The band gap of Si2GeO6 (C222) depends on the biaxial strain in the (100) plane. Runs with LAK in VASP 6.6.1 are used to find where it comes to 4.672 eV, within 0.020 eV. The geometries are those obtained by relaxing each crystal with PBEsol. Runs can only be done at -3, -1.5, 0, +1.5 and +3 %. Nothing in between is available.

Starting at 0 %, the calculation returns 5.009 eV. With the value too high and no trend from one run, the next calculation at +3 % gives 4.672 eV. The target of 4.672 eV is met within the tolerance, and the search finishes after two runs.